The share of Sr replaced by Ca at which the formation energy of SrMg2 (P6_3/mmc) reaches -0.126 eV/atom, within 0.001 eV/atom, is determined from calculations with PET-MAD-S 1.6 in UPET. Only the settings 0, 25, 50, 75 and 100 % could be sampled in the runs.

The first calculation, at 50 %, gives -0.132 eV/atom. This value is too low. Since a single run does not show in which direction the setting must be changed, a second calculation is performed at 0 %, which gives -0.126 eV/atom. This is within the tolerance of the target, -0.126 eV/atom, and the search was ended after two runs.